# A target band gap among crystals of space group C2/m

The question is which of 11 crystals of space group C2/m has a band gap of 0.8 eV, within 0.1 eV. The band gap is calculated one candidate at a time with HSE06@PBE in GPAW 26.7.0. The geometries used here come from an earlier relaxation with rev-vdW-DF2. The table below lists the mean atomic mass of each candidate, which is already known.

| candidate | mean atomic mass (u) |
|---|---|
| Sn2OF2 | 58.3 |
| BiI | 167.9 |
| GaTlBr2Cl2 | 84.1 |
| CdSnCl4 | 62.2 |
| Sb4Te3Se3 | 110.7 |
| GaI | 98.3 |
| BaSn2PbF8 | 61.2 |
| CdSnBr4 | 91.8 |
| CdSnI4 | 123.1 |
| SnPSe3 | 77.3 |
| Sn3SeS2 | 83.2 |

For crystals of space group C2/m, earlier results link the mean atomic mass and the band gap. Where the mean atomic mass is higher, the band gap is mostly smaller. This guides the selection. First, Sn3SeS2 is calculated. The result is 0.5 eV. The value is below the target. The next candidate needs a lower mean atomic mass. SnPSe3 has 77.3 u and gives 0.8 eV. This matches the target of 0.8 eV within the tolerance. It is the crystal that was sought.